# Which biaxial strain in the (0001) plane brings KNaCl2 (P-3m1) to the wanted volume per atom?

This report tracks a search: we vary the biaxial strain in the (0001) plane for KNaCl2 (P-3m1) until its volume per atom reaches 27.791 Å³ within 0.050 Å³, calculating with PBE in VASP. At present the workflow accepts just the settings -0.75, 0, +0.75 and +1.5 %.

We start at 0 % and get 27.484 Å³. The current value is too low, and stretching a crystal usually gives it more volume. The next run therefore uses +1.5 % and returns 28.120 Å³.

A straight line through the last two runs reaches the target at about +0.72 %. The nearest available setting is +0.75 %, and it gives 27.800 Å³. That meets the tolerance, and the search for 27.791 Å³ ends here.

All runs so far appear in the following table in the order in which they were made.

```
strain (%),volume per atom (Å³)
0,27.484
1.5,28.120
0.75,27.800
```